What biaxial strain in the (001) plane brings the minimum optical phonon frequency of TiAlCoAg (P4mm) to 97 cm⁻¹, within 1 cm⁻¹? This was settled by calculations with PBEsol, using VASP 6.6.1. No runs can be made at settings other than -3.6, -2.4, -1.2 and 0 %.

At 0 %, the first run gave 106 cm⁻¹. Since the first run already used an extreme setting and its value came out too high, the search could only continue in one direction. The next run was made at -1.2 %, which gave 102 cm⁻¹. By a linear estimate through the last two runs, about -2.7 % would be needed. At -2.4 %, the nearest setting available, 100 cm⁻¹ was obtained. From a straight line through the last two runs, the target is expected at about -4.2 %. The closest available setting is -3.6 %, and it gave 97 cm⁻¹. The tolerance is met by this value, so the search was concluded.